### Picking one of the crystals that contain tin by its minimum direct gap

We look for a crystal with a minimum direct gap of 3.30 eV, within 0.10 eV. There are 15 crystals that contain tin to choose from. Each candidate is calculated on its own, with rVV10 in the unnamed plane-wave code. Here is the mean nearest-neighbour distance for each candidate, taken from earlier calculations.

\begin{tabular}{lrr}
\hline
candidate & structure & mean nearest-neighbour distance (Å) \\
\hline
Ge4Sn4Te9S3 & P1 & 2.576 \\
PtSnS4 & P2/m & 2.470 \\
Ba2GeSnF8 & P4mm & 2.303 \\
ScGeSnSbSe5 & P3m1 & 2.818 \\
ZnSnSe2 & P-6m2 & 2.600 \\
SnS2 & P4\_2/nmc & 2.461 \\
SnBiSbTe4 & C2/m & 3.142 \\
Ge7SnTe8 & Cm & 2.887 \\
CdSn5S6 & Cmm2 & 2.694 \\
SnPbBr4 & P4/nmm & 2.981 \\
SnPbO2 & I-4m2 & 2.267 \\
SnF4 & C2/c & 2.080 \\
SnS2 & Ibam & 2.462 \\
FeSn2C6N6 & P-3 & 1.376 \\
BaSnO2 & P4mm & 2.366 \\
\hline
\end{tabular}

This rule holds for crystals that contain tin in earlier results: if the mean nearest-neighbour distance is larger, the minimum direct gap is mostly smaller. It guides the search. Candidate 1 is SnS2 (P4_2/nmc). We get a minimum direct gap of 0.60 eV. This falls short. We try FeSn2C6N6, with a smaller mean nearest-neighbour distance of 1.376 Å. It gives 3.27 eV. The search ends here, after two runs. This is the crystal we looked for.